Candidates are calculated one after another until one has a Debye temperature of 536.7 K, within 10.0 K. The pool holds 9 crystals that contain hafnium. The method is PET-OMat-S in UPET. The table below lists one value per candidate. That value is the volume per atom, taken from earlier calculations.

```
candidate     structure  volume per atom (Å³)
HfVN2            P4/mmm                10.523
Hf2Nb3N5          P-6m2                11.416
HfTiCuSb3          Pmm2                20.863
Hf2Ni8AsP3         Amm2                12.429
Hf3V2CN4            R3m                10.770
HfFe2       cubic Laves                13.962
Zr2HfSi3N8           P1                11.981
Zr2Hf3N5           R-3m                11.845
BaHfCCl             R3m                21.042
```

For crystals that contain hafnium, the volume per atom and the Debye temperature tend to move in opposite directions. A larger volume per atom usually means a lower Debye temperature. The search uses this pattern.

Candidate one is HfFe2. The calculated value is 329.3 K. A result that is too low calls for a smaller volume per atom. The candidate HfVN2 has 10.523 Å³. It yields 547.0 K. The linear estimate from the last two results is a volume per atom of roughly 10.686 Å³. Hf3V2CN4, with 10.770 Å³, is the closest of those left, and its result is 533.8 K. This is the crystal sought. The search stops after three runs.